To find the strain along [111] under uniaxial stress that brings the minimum direct gap of KNbO3 (cubic perovskite) to 2.14 eV (tolerance 0.01 eV), we ran a series of PBEsol calculations in ABINIT. For the geometries, we relied on an earlier relaxation with PBE. Within this study, runs can be made at -2.4, -1.6, -0.8 and 0 % and at no other setting.

We started at -2.4 %, which gives 2.02 eV. -0.8 % was tried next, because the first run, made at the end of the range of settings, gave a value that was too low and left candidates on one side only. It gave 2.10 eV. A straight line through the last two runs reaches the target at about 0.00 %. The nearest available setting, 0 %, gives 2.13 eV. This lies within the tolerance, and the search for 2.14 eV ended after three runs.

For completeness, the table below gives every run described above in chronological order.

| strain (%) | minimum direct gap (eV) |
|---|---|
| -2.4 | 2.02 |
| -0.8 | 2.10 |
| 0 | 2.13 |